Calculations with MACE-MPA-0 in MACE 0.3.16 search 13 crystals of four elements for a transverse speed of sound of 2.418 km/s, within 0.090 km/s, one candidate at a time.

Each candidate's mean atomic mass is known in advance, as the following table shows.

```
candidate	structure	mean atomic mass (u)
IrRu2MoO8	Pm	52
Ba2TaAlO6	Fm-3m	58
Ca2ZnCdO4	P-42m	40
Co2PtRuSi8	P4/mmm	53
CaLaAlO4	I4mm	39
Zr3Ti3MoN7	Cm	44
SrTi2SnO6	P4/mmm	40
TiPtSiGe	Pmn2_1	86
Mn2GaCo4Si	R-3m	55
Ti4Pt4SnPb3	P-43m	143
HfTa2NbC4	R3m	85
HfMnCu2S4	I-42m	61
MgSnPbSe3	P3m1	98
```

Among crystals of four elements, a higher mean atomic mass mostly goes with a lower transverse speed of sound, as earlier results show. The search uses this to pick candidates.

We begin with MgSnPbSe3 and obtain 1.897 km/s. Too low, so we pick a crystal with a lower mean atomic mass. The choice is HfTa2NbC4, at 85 u, which gives 4.138 km/s. A straight line through the last two results puts the target at a mean atomic mass of about 95 u. Of the candidates left, TiPtSiGe comes nearest with 86 u, and it gives 2.377 km/s. With this result, the search has found the crystal it looks for.